### Dependence of the lattice parameter c of HfSnO4 (I4_1/a) on pressure

The pressure at which HfSnO4 (I4_1/a) attains a lattice parameter c of 10.432 Å, within 0.010 Å, is sought through calculations with r2SCAN in VASP. The computed data cover only the settings 0, 4, 8 and 12 GPa.

A first calculation at 0 GPa yields 10.530 Å. With the current value too high, the search moves to 8 GPa, because pressure usually shortens the lattice parameters. This setting gives 10.358 Å. A linear estimate places the target at about 4.6 GPa. The run at the nearest setting, 4 GPa, yields 10.438 Å. This is within the tolerance of the target, and the search ends.